The target was a mean nearest-neighbour distance of 2.61 Å for ZnCd3Se4 (P-43m), within 0.01 Å, reached by varying the share of Se replaced by Te. The calculations used SevenNet-0 in SevenNet. Runs were possible only at 0, 25, 50, 75 and 100 %.

The search started at 0 %, which gave 2.58 Å. An initial value below the target, obtained at the limit of the range, left settings on only one side to try. Next was 50 %: 2.64 Å. From a straight line through the last two points, the target lay at about 25 %. A run at the nearest available setting, 25 %, returned 2.60 Å. As this lay within the tolerance, the search stopped here, having used three runs.